The lattice parameter b of Ga2O3 (C2/m) depends on the share of Ga replaced by Al. We look for the share of Ga replaced by Al at which it equals 2.9378 Å, within 0.0080 Å. All runs use PET-OMAD-S in UPET. The allowed settings are 0, 25, 50, 75 and 100 %, and no others.

Start with a run at 75 %. This gives 2.9552 Å. The value exceeds the target. We do not yet know the direction of change, so a second run is made at 25 %. The result is 3.0031 Å. The linear estimate is 93 %. Of the available settings, 100 % is nearest. It yields 2.9176 Å. Look at the neighbouring settings 75 % and 100 %. Their results bracket 2.9378 Å. Both miss the tolerance. The best available choice is 75 %, at 2.9552 Å. Interpolating linearly gives an estimate of about 87 %.